The question here is the biaxial strain in the (10-10) plane at which the mean nearest-neighbour distance of BaTiSi3O9 (P-6c2) comes to 1.7436 Å, within 0.0005 Å. It is answered by calculations with PET-OMat-S in UPET 0.3.1. Calculations can be done at -1, -0.5, 0, +0.5 and +1 % and at no other setting.

The search begins at +0.5 %, with a result of 1.7419 Å.

It is known that stretching a crystal usually moves its atoms apart. With the current value too low, the search continues at +1 %, which yields 1.7437 Å.

This is within the tolerance, and the search ends.

An interpolation between runs puts the exact value of 1.7436 Å at about +0.972 %.